This search covers 12 crystals that contain aluminium. The aim is an elastic constant C44 of 84 GPa, within 6 GPa, calculated with PW91 in VASP, one crystal after another.

Earlier calculations give the volume per atom for each candidate, listed in the table below.

<table>
<tr><th>candidate</th><th>structure</th><th>volume per atom (Å³)</th></tr>
<tr><td>AlB2N3</td><td>I-4m2</td><td>7.39</td></tr>
<tr><td>AlRu</td><td>CsCl type</td><td>13.59</td></tr>
<tr><td>AlAs</td><td>zinc blende</td><td>23.52</td></tr>
<tr><td>AlB2As3</td><td>I-4m2</td><td>16.91</td></tr>
<tr><td>AlGa2Sb3</td><td>I-4m2</td><td>30.06</td></tr>
<tr><td>AlNi</td><td>CsCl type</td><td>12.09</td></tr>
<tr><td>AlCo</td><td>CsCl type</td><td>11.58</td></tr>
<tr><td>AlCu2Ru</td><td>Heusler</td><td>13.08</td></tr>
<tr><td>AlN</td><td>zinc blende</td><td>10.65</td></tr>
<tr><td>AlGa2As3</td><td>I-4m2</td><td>23.65</td></tr>
<tr><td>AlAs</td><td>wurtzite</td><td>23.52</td></tr>
<tr><td>AlFe</td><td>CsCl type</td><td>11.86</td></tr>
</table>

Earlier results for crystals that contain aluminium show that those with a larger volume per atom mostly have a lower elastic constant C44. This guides the choice of candidates. We begin the search at AlAs (wurtzite), which yields 32 GPa. Since the value is too low, we try AlB2As3, which has a smaller volume per atom (16.91 Å³). Result: 83 GPa. This is the crystal we want, and the search ends.